Among 10 crystals of space group Cm, which one has a minimum optical phonon frequency of 49.23 cm⁻¹, within 1.00 cm⁻¹? MACE-MPA-0+D3(BJ) calculations in MACE 0.3.16 are run for one candidate at a time. Known mean atomic mass for each candidate:

\begin{tabular}{lr}
\hline
candidate & mean atomic mass (u) \\
\hline
Bi2Sb2Te3Se3 & 128.1 \\
Cd4HgSe5 & 104.5 \\
Ge2AsP & 62.8 \\
AlGaBN3 & 24.9 \\
GeSnBi4Se8 & 118.5 \\
Cd4HgTe5 & 128.8 \\
Hf4Se7S & 108.2 \\
Ga4TeSeS2 & 68.7 \\
Cd4HgS5 & 81.1 \\
BiSb3S6 & 76.7 \\
\hline
\end{tabular}

For crystals of space group Cm, earlier results indicate that the minimum optical phonon frequency is mostly lower where the mean atomic mass is higher. The search uses this to decide which candidate to try.

The search starts with Cd4HgSe5. The result is 21.65 cm⁻¹.

This is too low. The next candidate is Ge2AsP, whose mean atomic mass is lower, at 62.8 u. It gives 57.62 cm⁻¹.

The last two results, joined by a straight line, point to a mean atomic mass of about 72.5 u. Ga4TeSeS2, at 68.7 u, is the closest left. It gives 59.68 cm⁻¹.

The result for Ga4TeSeS2 moved away from the target, against the rule of thumb. So the mean atomic mass is not all that counts. The search goes on. With the value above the target, we moved to Cd4HgS5, whose mean atomic mass of 81.1 u is higher, and found 27.02 cm⁻¹.

A straight line through the last two points meets the target near a mean atomic mass of 72.7 u. Among those left, BiSb3S6 is nearest with 76.7 u. Its result is 49.83 cm⁻¹.

This is the one that was looked for, with the target of 49.23 cm⁻¹ met.